# CdHgTeS (P4/mmm) with the pressure varied to match a required lattice parameter c

The exercise asked at which pressure the lattice parameter c of CdHgTeS (P4/mmm) reached 5.83 Å, within 0.01 Å. Calculations with PBEsol in the unnamed code were used to answer it. The available settings were 0, 1.5, 3 and 4.5 GPa, and no calculations were made between or beyond them.

The search started with a run at 4.5 GPa, which gave 5.70 Å. At this stage the value was too low. It is known that pressure usually shortens the lattice parameters. The search therefore continued with 3 GPa, and the result was 5.74 Å. According to a straight line through the two latest points, the target lay near -0.4 GPa. A run at 0 GPa, as close to this as possible, gave 5.84 Å. This was within the tolerance of the target, and the search ended after three runs.

The runs, in the order in which they were made, were as follows.

```
pressure (GPa)  c (Å)
4.5              5.70
3                5.74
0                5.84
```